This section determines, by calculation with PBEsol in VASP, the biaxial strain in the (10-10) plane that gives CdSnO3 (R-3) a mean nearest-neighbour distance of 2.104 Å to within 0.001 Å. At settings other than 0, +1, +2 and +3 %, no runs could be done.

At 0 %, the first calculation yields 2.095 Å. It is known that stretching a crystal usually moves its atoms apart. With the current value too low, the search therefore moves to +1 %, where the result is 2.098 Å. By a linear estimate based on the last two runs, the target lies at about +3.0 %. The next run is therefore at +3 %, with the result 2.104 Å. The deviation from the target is now within the tolerance, and the search is concluded.